Among 13 crystals that contain copper, the aim is to find one with a maximum zone-centre phonon frequency without LO shift of 257.71 cm⁻¹, within 20.00 cm⁻¹, calculating one candidate at a time with MACE-MPA-0 in MACE. Each candidate's mean atomic mass is known in advance, as the following table shows.

| candidate | mean atomic mass (u) |
|---|---|
| CuAg7 (Fm-3m) | 102 |
| La2CuSi (P4/mmm) | 92 |
| MgAl4CuO8 (F-43m) | 23 |
| Ga2InCuO4 (P-6m2) | 48 |
| AlCuAg2 (P4/mmm) | 77 |
| In2CuAg (Pmm2) | 100 |
| Mg2Cu3O5 (R3m) | 32 |
| InCuO (P-42m) | 65 |
| Ti2AlCuO6 (R3) | 28 |
| TiCu2Mo (P4mm) | 68 |
| NbCo2Cu (P3m1) | 69 |
| MgCu6O4 (P6_3mc) | 43 |
| Al2CuPt2 (P3m1) | 102 |

Within crystals that contain copper, earlier results show that the maximum zone-centre phonon frequency without LO shift is mostly lower where the mean atomic mass is higher. This tendency guides the selection. A first calculation for NbCo2Cu yields 235.10 cm⁻¹. Too low a result points to a lower mean atomic mass, and InCuO, at 65 u, is calculated next, yielding 591.64 cm⁻¹. Next comes TiCu2Mo, chosen for its higher mean atomic mass of 68 u because the last result was too high, and it yields 254.56 cm⁻¹. Here the tolerance is met, and this crystal is the one that was looked for.